**Screening crystals of space group P-3m1 that contain nitrogen by longitudinal speed of sound**

Among 10 crystals of space group P-3m1 that contain nitrogen, we look for one with a longitudinal speed of sound of 6.342 km/s within 0.100 km/s. PET-OMat-S calculations in UPET handle one candidate after the other.

The mean atomic mass is available in advance for every candidate and appears in the table below.

| candidate | mean atomic mass (u) |
|---|---|
| Hf4Cr2CN | 105 |
| Mg2CrMoN4 | 32 |
| Al2InN3 | 35 |
| Ti2RuC2N | 39 |
| ZrHf2CN2 | 81 |
| HfTi2N3 | 53 |
| Ti2NbN3 | 38 |
| Sc2AlN3 | 26 |
| Zr2WN3 | 68 |
| ZrTi2WN4 | 53 |

In earlier results, crystals of space group P-3m1 that contain nitrogen whose mean atomic mass is higher mostly show a longitudinal speed of sound that is lower. The choice of candidates relies on this. The first candidate is ZrTi2WN4, with a longitudinal speed of sound of 7.462 km/s. That is too high, so the next candidate has a higher mean atomic mass: Zr2WN3, at 68 u. It gives 6.396 km/s. That matches the target of 6.342 km/s within the tolerance, and the search ends after two runs.